**Which of the bismuth-doped crystals that contain selenium reaches a target change in volume per atom**

Calculations with r2SCAN, run in VASP 6.6.1, are made one candidate at a time to find which of 10 bismuth-doped crystals that contain selenium reaches a change in volume per atom of 0.366 %, within 0.080 %. The table lists the distance to the site's neighbours of each candidate, taken from earlier calculations.

```
candidate   crystal structure                      defect  mean distance to neighbours (Å)
MgCu3Se2S2               P3m1  Bi-doped, cell of 32 atoms                            2.641
Cd4Hg2SeS5               P3m1  Bi-doped, cell of 36 atoms                            2.806
Cd4TeSe3               P4/mmm  Bi-doped, cell of 32 atoms                            2.966
Cd3HgSeS3                 R3m  Bi-doped, cell of 32 atoms                            2.754
ZnCd3Se2S2               P3m1  Bi-doped, cell of 32 atoms                            2.804
Cu3AsSe4                I-42m  Bi-doped, cell of 32 atoms                            2.716
Sn2PbTeSe2               P2_1  Bi-doped, cell of 24 atoms                            3.219
TiSn3SeS7                  Cm  Bi-doped, cell of 24 atoms                            2.719
Zn2SeS                    R3m  Bi-doped, cell of 32 atoms                            2.618
MgPbTeSe                  R3m  Bi-doped, cell of 28 atoms                            3.141
```

Earlier results indicate that, for bismuth-doped crystals that contain selenium, the change in volume per atom is mostly smaller where the distance to the site's neighbours is larger. The choice of candidates follows this pattern.

First in line is Bi-doped MgPbTeSe, with a calculated value of 0.113 %.

Too low. A smaller distance to the site's neighbours should help, so Bi-doped Cd4TeSe3 (2.966 Å) comes next and yields 0.403 %.

With this result, the search has found its crystal after two runs.